Fe2Ni5Pd4Pt (Pm): adjusting biaxial strain in the (001) plane to reach a set volume per atom

Runs with EAM in LAMMPS search for the biaxial strain in the (001) plane that brings the volume per atom of Fe2Ni5Pd4Pt (Pm) to 13.05 Å³, within 0.02 Å³. At 0, +0.75, +1.5 and +2.25 % a run is possible, and at no other setting.

The first run, at 0 %, gives 12.72 Å³.
The value so far is too low. Since stretching a crystal usually gives it more volume, the next setting is +1.5 %. It gives 12.93 Å³.
The last two results, joined by a straight line, point to about +2.36 %. At +2.25 %, the closest setting, the value is 13.04 Å³.
Here the search ends, since the result is within the tolerance.